**Which biaxial strain in the (001) plane yields the wanted mean nearest-neighbour distance in SiO2 (rutile)**

Which biaxial strain in the (001) plane gives SiO2 (rutile) a mean nearest-neighbour distance of 1.7794 Å? A deviation of up to 0.0006 Å is accepted. The mean nearest-neighbour distance is calculated with PBE in Quantum ESPRESSO. The choice of setting is limited to -2.4, -1.2, 0, +1.2 and +2.4 %.

The first setting tried is 0 %. It yields 1.7744 Å. The value is too low. One run cannot tell the direction. We try -1.2 % next and get 1.7770 Å.

The linear estimate from the last two runs is about -2.3 %. We take -2.4 %, the nearest available, and obtain 1.7792 Å. The target is met at -2.4 %, with 1.7792 Å. That took three runs in total.